Among 9 crystals of space group R-3m that contain ruthenium, a crystal is sought whose density is 7.1 g/cm³, to within 0.2 g/cm³. For this purpose the density is calculated candidate by candidate with SevenNet-0 using SevenNet 0.13.0. The candidates are listed below together with their mean atomic mass, which is already known.

| candidate | mean atomic mass (u) |
|---|---|
| CoNiRu2Si8 | 45.37 |
| IrRu3 | 123.86 |
| Al4Ni2PtRu | 65.18 |
| Al4CoAgRu2 | 59.61 |
| CoRu | 80.00 |
| Co3RuSi8 | 41.88 |
| Al4Ni2IrRu | 64.83 |
| CoPtRu2Si8 | 56.74 |
| RuMoN2 | 56.26 |

Among crystals of space group R-3m that contain ruthenium, earlier results indicate that the density is mostly higher where the mean atomic mass is higher. The candidates are selected with this in mind.

1. The first candidate is CoPtRu2Si8, for which a density of 6.4 g/cm³ is obtained.
2. This result is too low, so a crystal with a higher mean atomic mass is taken next: Al4Ni2IrRu, with a mean atomic mass of 64.83 u. It gives 8.3 g/cm³.
3. A straight line through the last two points meets the target at a mean atomic mass of about 59.72 u. The candidate nearest to this among those left is Al4CoAgRu2 (59.61 u), which gives 7.2 g/cm³.

The target of 7.1 g/cm³ is met within the tolerance, and the search among the crystals ends here.